# Finding the strain along [001] under uniaxial stress that gives Co7Rh (C2/m) its wanted uniaxial stress

This search asks at which strain along [001] under uniaxial stress Co7Rh (C2/m) reaches a uniaxial stress of -6.56 GPa, within 0.60 GPa. VASP with PBEsol supplies the values. Only the settings -2, -1, +1 and +2 % are available for a run, and the search stays within them.

A first run at +1 % returns 2.97 GPa.
The current result is too high. Since more stretching needs more tensile stress, the next run moves to -2 %, which gives -6.21 GPa.
This lies within the tolerance, so the search stops after two runs.